Which of these 13 crystals of four elements has a bulk modulus of 55 GPa, within 5 GPa? We find out by running WC in SIESTA on one candidate at a time.

From earlier calculations we already have the volume per atom of each candidate, and we put them in a table.

| candidate | volume per atom (Å³) |
|---|---|
| TiZn2PbO6 (R3) | 11.27 |
| InTlAg2S4 (I-4) | 24.78 |
| Cs2InAgBr6 (Fm-3m) | 32.89 |
| SrBiSbO6 (P312) | 15.57 |
| Ga3CuP2Te2 (P-4m2) | 23.84 |
| TaNbP2O10 (P4mm) | 11.89 |
| Cs2AgAsBr6 (Fm-3m) | 31.96 |
| MgHgSn2As4 (I-4) | 28.48 |
| MgCdSi2As4 (I-4) | 23.99 |
| Ca6SbAsN2 (Fm-3m) | 21.60 |
| Zn4TeSe2S (Pmm2) | 23.38 |
| Na2ZnHgH6 (Fm-3m) | 10.92 |
| SrCaPI (P4/mmm) | 30.19 |

For crystals of four elements, earlier results tell us something useful: when the volume per atom is larger, the bulk modulus is mostly lower. So we let the volume per atom steer the search.

First up is Cs2AgAsBr6. It comes out at 30 GPa. That lands too low. We choose InTlAg2S4, which has a smaller volume per atom of 24.78 Å³, and get 62 GPa. We take a linear estimate through the last two results: a volume per atom of about 26.35 Å³. The best match left is MgHgSn2As4, at 28.48 Å³, which gives 53 GPa. Here we find it: this is the crystal we are after.